For RuO2 (rutile), the biaxial strain in the (001) plane is sought at which the in-plane stress comes to 7.040 GPa (within 0.800 GPa). Calculations with PBEsol in CP2K 2026.2 were used for this. Only a fixed set of settings can be used for the runs, namely -2.4, -1.2, +1.2 and +2.4 %.

A first calculation was made at −1.2 %, giving −5.191 GPa. The value so far is too low. Since more stretching needs more tensile stress, the next run uses +2.4 %, which gives 8.441 GPa. The target lies between the results at −1.2 % and +2.4 %, so +1.2 % is tried next. It gives 4.638 GPa. The search ends without a match. The settings +1.2 % and +2.4 % are neighbours and bracket the target of 7.040 GPa, yet both results lie outside the tolerance. +2.4 % comes closest, giving 8.441 GPa, and linear interpolation places the target at about +2.0 %.